A formation energy of -3.453 eV/atom, within 0.100 eV/atom, is looked for among 10 crystals that contain strontium. Candidates are calculated singly with r2SCAN in GPAW. From earlier calculations, the following values of volume per atom are available for the candidates:

```
candidate   structure  volume per atom (Å³)
SrHfAl2O6       I-42m                10.166
SrCaSn2O6        Imm2                12.865
Sr2Au2AsP       P-6m2                24.136
SrTiO3           Imma                11.986
SrPd2Ge2       I4/mmm                19.956
SrCaPd8Sn4       I422                20.021
SrMnAuAs2       I-4m2                22.163
Sr4MgZnN4        Cmmm                19.606
SrHf2PbO6      P4/mmm                14.065
BaSr2Zr3O9     P4/mmm                14.413
```

Previous calculations on crystals that contain strontium mostly show a higher formation energy for those with a larger volume per atom. The search was guided accordingly.

1. The search is started with SrMnAuAs2. Its formation energy is found to be -0.703 eV/atom.
2. With the result above the target, SrTiO3 is calculated next, as its volume per atom of 11.986 Å³ is smaller. This yields -3.436 eV/atom.

With -3.436 eV/atom, SrTiO3 lies within the tolerance, and the search ends after two runs.